Exercise: the biaxial strain in the (001) plane that gives Zr2BrN2Cl (Pmm2) a chosen density

Problem: for Zr2BrN2Cl (Pmm2), which biaxial strain in the (001) plane brings the density to 4.36 g/cm³ within 0.01 g/cm³? Each trial is a PBE+D3(BJ) calculation in VASP. The search is restricted to -0.8, 0, +0.8 and +1.6 %, since no other settings can be run.

At -0.8 %, the first run gives 4.44 g/cm³. So far the result is too high, and stretching a crystal usually lowers its density. This points to 0 %, which gives 4.40 g/cm³. The last two runs, joined by a straight line, meet the target at about +0.80 %. At +0.8 %, the nearest setting, the result is 4.37 g/cm³. This lies within the tolerance, so the search ends after three runs.